Crystal selection by elastic constant C44 among crystals with the rock-salt structure

Objective: identify which of 9 crystals with the rock-salt structure has an elastic constant C44 of 89.2 GPa, within 4.0 GPa. The elastic constant C44 is calculated for one candidate at a time with SevenNet-l3i5 in SevenNet 0.13.0. Values of volume per atom for all candidates are available from earlier calculations and are given in the table.

```
candidate	volume per atom (Å³)
YSe	24.19
CuO	9.51
YP	22.88
ScN	11.47
CdO	13.71
InSb	28.98
NbP	16.39
HfN	11.67
TaC	11.25
```

In earlier results for crystals with the rock-salt structure, crystals with a larger volume per atom mostly had a lower elastic constant C44, and this is used to direct the search.

For TaC, the first crystal calculated, the elastic constant C44 comes out as 113.1 GPa. The value is too high. CdO, with its larger volume per atom of 13.71 Å³, is calculated next and yields 44.1 GPa. A straight line through the last two results puts the target at a volume per atom of about 12.10 Å³. Of the remaining candidates, HfN (11.67 Å³) comes nearest. It gives 91.5 GPa. The search is complete: the crystal sought has been identified after three runs.